# Screening films with (110) faces for a chosen electron affinity

Our task is to find, among 11 films with (110) faces, a crystal whose electron affinity equals 3.353 eV within 0.100 eV. Calculations with PBEsol in VASP are carried out for one candidate at a time.

The table below lists the band gap of the candidates, as obtained in earlier calculations.

\begin{tabular}{lrrr}
\hline
candidate & crystal structure & film & band gap (eV) \\
\hline
AgGaS2(110) & I-42d & 12.0 Å & 1.617 \\
NaCl(110) & rock salt & 15.8 Å & 4.371 \\
Li3Al3Br2F10(110) & – & 9 Å, Br at the surface & 4.559 \\
Cs2RbI3(110) & I4/mmm & 15.1 Å & 3.879 \\
BaS(110) & rock salt & 15.7 Å & 1.542 \\
ZrO2(110) & I4\_1/amd & 5.7 Å & 3.909 \\
Cs2NaScI6(110) & Fm-3m & 8.4 Å & 2.465 \\
Zr3Sn3Se2S10(110) & – & 8 Å, Se at the surface & 0.732 \\
AlGaO3(110) & C2/m & 5.8 Å & 3.027 \\
PbSe(110) & rock salt & 4.3 Å & 1.519 \\
MgO(110) & rock salt & 4.5 Å & 1.304 \\
\hline
\end{tabular}

The choice is guided by a tendency seen in earlier results for films with (110) faces: a larger band gap mostly goes with a smaller electron affinity.

1. For Cs2RbI3(110), the first candidate, the electron affinity is found to be 1.622 eV.
2. Since the value is too low, the next candidate should have a smaller band gap. We choose AgGaS2(110) (1.617 eV), which gives 4.356 eV.
3. Assuming a straight-line relation between the last two results, we arrive at a band gap of about 2.447 eV. Taking Cs2NaScI6(110), at 2.465 eV the nearest remaining, we find 3.341 eV.

This crystal is therefore the one sought, and the search ends here.